Target band gap for GeTe (R3m): search over the pressure

Calculations with AM05 in VASP are used to find at which pressure the band gap of GeTe (R3m) comes to 0.207 eV, within 0.010 eV. The choice of setting is limited to 0, 1, 2 and 3 GPa.

At 0 GPa, the first run gives 0.421 eV. The first run was at an end of the available range, and the result came out too high. This leaves settings on one side only. The next choice is 2 GPa, which gives 0.272 eV. From a straight line through the last two points, the target lies at about 2.9 GPa. The run at 3 GPa gives 0.205 eV. The result meets the target of 0.207 eV within the tolerance. The search ends after three runs.